This brief looks among 8 crystals of space group P-3m1 for one with a minimum direct gap of 0.85 eV, with a tolerance of 0.07 eV. Runs use rev-vdW-DF2 in VASP, one candidate at a time.

Earlier calculations supply the following volumes per atom for the candidates.

```
candidate  volume per atom (Å³)
BSbN2                    14.045
AlBN2                    12.387
ZrPtS4                   20.424
HC                        6.379
Ca2Bi2Se5                27.770
Ba2Bi2Se5                32.036
Sr2Bi2Se5                29.696
Sb2Te3                   33.495
```

Among crystals of space group P-3m1, a larger volume per atom has mostly gone with a smaller minimum direct gap in earlier results. This guides which candidate I try next.

First, AlBN2: 2.01 eV. The result is above the target. Next is ZrPtS4, whose volume per atom is larger at 20.424 Å³. It gives 1.03 eV. That is too high, so I turn to a crystal with a larger volume per atom: Ca2Bi2Se5, at 27.770 Å³. It gives 0.76 eV. After three runs, I find no untried candidate with a volume per atom between 20.424 Å³ and 27.770 Å³, which is the range where the results so far and the search rule place the wanted crystal. The closest result was that of Ca2Bi2Se5, at 0.76 eV.